### Finding the strain along [1-100] under uniaxial stress at which AlGa2AsP2 (P3m1) has the wanted mean nearest-neighbour distance

At which strain along [1-100] under uniaxial stress does AlGa2AsP2 (P3m1) reach a mean nearest-neighbour distance of 2.4020 Å, within 0.0004 Å? We settle this with MACE-MPA-0 calculations done in MACE. We can run the calculation at -2, -1, 0, +1 and +2 %, but not at settings between these values.

Our first calculation was done at 0 %. It gives 2.4013 Å. Our current value was too low. Physics helps here: stretching a crystal usually moves its atoms apart. That fixes the side of the next setting, +2 %, and the run there gave 2.4031 Å. Taking a straight line through the last two runs, we expect the target near +0.8 %. The run at +1 %, the nearest setting available, gives 2.4022 Å. That result falls inside the tolerance, and the search ends after three runs.